The density of ZrHf5N6 (P-6m2) should reach 13.286 g/cm³, within 0.030 g/cm³. The pressure needed for this is found by r2SCAN calculations in GPAW. Runs can be made at 0, 4, 8 and 16 GPa and at no other settings.

We start at 0 GPa and obtain 12.621 g/cm³. The value so far is too low. Since pressure raises the density, the next setting is 4 GPa, which gives 12.799 g/cm³. A straight line through the two latest results meets the target near 14.9 GPa, so 16 GPa is run next. It gives 13.291 g/cm³. The run at 16 GPa gives 13.291 g/cm³ and meets the target of 13.286 g/cm³, after three runs.